**Target effective hole mass of ZrTiO4 (Pmmm): determination of the required strain along [010] under uniaxial stress**

The strain along [010] under uniaxial stress at which the effective hole mass of ZrTiO4 (Pmmm) reaches 2.128 mₑ within 0.030 mₑ is sought. It is determined by PBEsol calculations with VASP. Runs are restricted to -2.4, -1.2, 0, +1.2 and +2.4 %, and no other settings can be used.

The calculation at 0 % yields 2.244 mₑ. This is too high, and the direction is not yet known, so a second run is made at +2.4 %. It gives 2.640 mₑ. A linear estimate from the last two runs puts the target near -0.7 %. At -1.2 %, the closest setting available, 2.128 mₑ is obtained. With this, 2.128 mₑ is matched within the tolerance after three runs, and the search is closed.